Target: minimum direct gap of ZrHfSe4 (single layer) equal to 0.478 eV ± 0.010 eV, varying the strain along a shortest lattice vector under uniaxial stress. Method: PBE, run in CP2K. Structures: relaxed with PBEsol prior to these calculations. Calculations are available only at the following settings: -1.5, 0, +1.5 and +3 %.

The first run, at 0 %, gives 0.439 eV.

The value falls short of the target, and the direction of the dependence is not yet known. A second run at +1.5 % gives 0.481 eV. The deviation from 0.478 eV is within the tolerance. The search is complete after two runs.